I wanted to find, among 12 crystals of space group I-4m2, one with a mean nearest-neighbour distance of 2.7297 Å give or take 0.0200 Å. Each candidate was calculated in turn with r2SCAN in VASP.

These are the candidates and their mean atomic mass, which I already had.

```
candidate   mean atomic mass (u)
Cd5Te3Se2                  110.3
Si2Sn                       58.3
Al2GaAs3                    58.1
ScAl2In2N5                  39.9
SmGa3Ag                     93.5
Si7Sn3                      55.3
Al2GaBiAs2                  80.4
RbCa2AsSe                   63.9
GaIn2Bi2P                  124.7
AlIn4P5                     64.1
NaLiBi2Te4                 119.8
In3P2N                      70.1
```

For crystals of space group I-4m2, earlier results show that those with a higher mean atomic mass mostly have a larger mean nearest-neighbour distance, so I used that to guide the choice.

The first run, on SmGa3Ag, gives 2.6891 Å.

The value is too low, so Cd5Te3Se2 is tried next for its higher mean atomic mass of 110.3 u. It gives 2.7428 Å.

That matches 2.7297 Å, so this is the crystal I was after, found in two runs.